Using r2SCAN+D3(BJ) in the unnamed plane-wave code, the strain along [1-100] under uniaxial stress was adjusted from run to run to bring the transverse strain of MoS2 (R3m) to -0.448 %, within 0.050 %. The available settings are limited to -2, -1, +1 and +2 %.

At -1 %, the starting point, the result is 0.232 %.
It is known that a crystal that is stretched in one direction usually shrinks across it. As the value at this point was too high, +2 % was chosen next and returned -0.451 %.
That lies close enough to -0.448 %, and the search stops after two runs.